Finding the pressure that gives MgAuSn (half-Heusler) the wanted change in volume per atom

For MgAuSn (half-Heusler), we look for the pressure at which the change in volume per atom comes to -3.96 %, allowing 0.20 % either way. We use PBE in VASP 6.6.1 for each calculation. We can only run the calculations at the following settings: 1.5, 3, 4.5 and 6 GPa. Values in between are not available.

We start at 1.5 GPa and get -2.06 %. Here is what we know so far: the first run used the end of the range, and its value is too high. The remaining settings all lie on one side of it. Trying 4.5 GPa next, we get -5.54 %.

A linear estimate based on the last two runs points to about 3.1 GPa. At 3 GPa, the nearest available setting, the result is -3.89 %. That is close enough to the target of -3.96 %, so the search stops here after three runs.

To sum up, this table shows each run we made, in the same order as in the text.

```
pressure (GPa)  change in volume (%)
1.5                            -2.06
4.5                            -5.54
3                              -3.89
```